Finding the biaxial strain in the (0001) plane that gives ZnO (wurtzite) the wanted density

The goal is a density of 5.48 g/cm³, within 0.01 g/cm³, for ZnO (wurtzite). The setting to adjust is the biaxial strain in the (0001) plane, and each run uses PBE+D3(BJ) in SIESTA 5.4.2. The settings that can be run are 0, +1.2, +2.4 and +3.6 %, and nothing in between.

The first run, at +1.2 %, gives 5.57 g/cm³.

So far the result is too high, and it is known that stretching a crystal usually lowers its density. The search therefore continues with +3.6 % and obtains 5.48 g/cm³. The target of 5.48 g/cm³ is now met within the tolerance, and the search is complete.